For GeSnN2 (R-3m), the goal is a volume per atom of 12.390 Å³ within 0.030 Å³, and the pressure that gives it is sought through r2SCAN calculations in the unnamed code. Only the settings 0, 2.5, 5 and 7.5 GPa were available for the runs.

At 0 GPa, the first run yields 12.943 Å³.

So far the result is too high, and because pressure lowers the volume per atom, the search moves to 5 GPa. There the calculation gives 12.561 Å³.

A straight line through the last two runs reaches the target at about 7.2 GPa. The nearest available setting is 7.5 GPa, which gives 12.391 Å³.

This is within the tolerance, and the search ends after three runs.